One of 11 crystals that contain platinum is to be identified whose density comes to 11.0 g/cm³, within 0.5 g/cm³. The candidates are calculated in turn with CHGNet 0.3.0 in the chgnet package.

The following table lists the candidates together with the mean atomic mass of each, already known.

| candidate | mean atomic mass (u) |
|---|---|
| ScPt (CsCl type) | 120.02 |
| Ti4Ni3PtSi4 (Pm) | 56.25 |
| Be12Pt (I4/mmm) | 23.33 |
| PdPtSiGe (P2_1/m) | 100.55 |
| Ni3PtSi4 (Pm) | 60.44 |
| CuPt (R-3m) | 129.31 |
| PtSn2 (fluorite) | 144.17 |
| CdPt (R-3m) | 153.75 |
| PtIr (WC type) | 193.65 |
| AuPt (R-3m) | 196.03 |
| Fe2Ni5Pt (Cmmm) | 75.03 |

Earlier results for crystals that contain platinum show that those with a higher mean atomic mass mostly have a higher density. This guides the choice of the next candidate. CuPt is calculated first and gives 15.3 g/cm³. Too high a result calls for a lower mean atomic mass. The candidate Fe2Ni5Pt, at 75.03 u, gives 10.7 g/cm³. The crystal sought has thereby been found, after two runs in total.